Let us find the thickness of a film with (110) faces at which MgCuSn (half-Heusler) reaches a mean nearest-neighbour distance of 2.598 Å, to within 0.002 Å. We try settings one at a time, calculating each with UPET at the PET-MAD-S 1.6 level. The available settings are limited to 4.4, 6.5, 8.7 and 10.9 Å.

As a starting point we take 10.9 Å, which gives 2.635 Å. We began at one end of the range and got a value above the target. The search can only continue in one direction now. Trying 6.5 Å gives 2.620 Å.

We moved in the right direction, just not far enough. The next run, at 4.4 Å, gives 2.599 Å. We are within the tolerance now, and the search stops.

To keep track of the steps, the following table gives each run in turn, starting with the first.

| thickness (Å) | mean nearest-neighbour distance (Å) |
|---|---|
| 10.9 | 2.635 |
| 6.5 | 2.620 |
| 4.4 | 2.599 |